This section searches 12 crystals that contain nitrogen for one whose estimated Vickers hardness is 7.6 GPa, within 0.6 GPa. Each candidate is calculated in turn with PBEsol in the unnamed plane-wave code.

Earlier calculations give the following formation energy for each of the candidates.

```
candidate   structure  formation energy (eV/atom)
Ga2In3N5         Imm2                     -0.1915
SiGe4SnN8         R3m                     -0.1401
Al4GaN5           I-4                     -1.2770
AlGa5As3N3         Pm                     -0.2086
Ga3InAs2N2       P3m1                      0.0016
AlGaInN3           Cm                     -0.6476
GaIn3N4           R3m                     -0.0815
Al4GaInN6          Cm                     -1.0435
Ga3In2AsN4         P1                     -0.1926
Si5GeN8           I-4                     -0.9605
AlGa2N3        Cmc2_1                     -0.8802
GaInAsN        Pmc2_1                     -0.1551
```

Since earlier results for crystals that contain nitrogen show that those with a higher formation energy mostly have a lower estimated Vickers hardness, the formation energy of each candidate offered a guide to where its estimated Vickers hardness would lie. Starting with Al4GaInN6, the calculation gives 15.1 GPa. The result is too high. Turning to a higher formation energy, the next candidate is AlGa5As3N3 (-0.2086 eV/atom), which gives 7.8 GPa. This result, 7.8 GPa for AlGa5As3N3, lies within the tolerance, and the search ends after two runs.